Objective: find the biaxial strain in the (010) plane at which the minimum direct gap of ZrSi5N8 (Pm) reaches 3.42 eV within 0.05 eV. Each run is an HSE06@PBE calculation in GPAW. Prior to these calculations, all structures were relaxed with PBE. Runs are available only at the following settings: -1.5, 0, +1.5 and +3 %.

First run: setting 0 %, result 4.08 eV. Since the value exceeds the target and a single point gives no slope, a run at -1.5 % follows. Result: 4.35 eV. A straight line through the last two runs reaches the target at about +3.7 %. The nearest available setting is +3 %, which gives 3.39 eV. This is within the tolerance, and the search ends.